At which biaxial strain in the (001) plane does the strain normal to the plane of Mg4ZnO5 (I4/m) reach -0.71 %, within 0.10 %? This is answered with PBEsol calculations in VASP. Calculations can be carried out only at the following settings: -2, -1, +1 and +2 %.

At -1 %, the first run gives 0.75 %. Because a crystal that is stretched in a plane usually gets thinner across it, a value that is too high indicates which side to search next. The choice is +2 %, giving -1.37 %. Drawing a straight line through the last two results points to about +1.1 %. At +1 %, the nearest setting available, the result is -0.70 %. Here the result falls within the tolerance, which concludes the search.